Which of the point defects in crystals that contain phosphorus has the defect formation energy we want

We're looking among 11 point defects in crystals that contain phosphorus for one with a defect formation energy of 1.85 eV, to within 0.10 eV. We work through them one by one, using SevenNet-0+D3(BJ) in SevenNet. Earlier calculations give us the maximum shift of a host atom for each candidate, listed here:

| candidate | crystal structure | defect | max. shift of a host atom (Å) |
|---|---|---|---|
| Ga3In2P3S3 | Pmm2 | Ga vacancy (next to 3 P and 1 S), cell of 32 atoms | 1.0 |
| Al5GaP6 | C222 | P interstitial, cell of 25 atoms | 1.0 |
| Al5GaAs3P3 | P3m1 | P-on-As antisite (site 2 of 3), cell of 48 atoms | 0.1 |
| AlGa10InAs2P10 | P1 | P vacancy (site 6 of 10), cell of 23 atoms | 0.4 |
| AlGaAsP | R3m | As-on-Al antisite, cell of 28 atoms | 0.1 |
| Al4GaInAs2P4 | C2 | Ga interstitial, cell of 49 atoms | 0.2 |
| B5As2P3 | R3m | Li interstitial, cell of 41 atoms | 0.1 |
| Zn3P2S8 | P-4n2 | S vacancy (3-fold site), cell of 25 atoms | 0.9 |
| Al2PN | R3m | N vacancy, cell of 27 atoms | 0.3 |
| AlInP2 | P-4m2 | Cu interstitial, cell of 33 atoms | 0.1 |
| Al2GaP3 | P3m1 | P vacancy (next to 4 Al), cell of 23 atoms | 0.5 |

So to pick the next candidate, we lean on what earlier results show for point defects in crystals that contain phosphorus: those with a larger maximum shift of a host atom mostly have a higher defect formation energy. The first candidate is the Ga vacancy in Ga3In2P3S3, which gives 2.74 eV. Since the result is above the target, we pick the S vacancy in Zn3P2S8 with its smaller maximum shift of a host atom of 0.9 Å. That gives 1.84 eV. This one meets the target of 1.85 eV within the tolerance, which makes it the crystal we were after.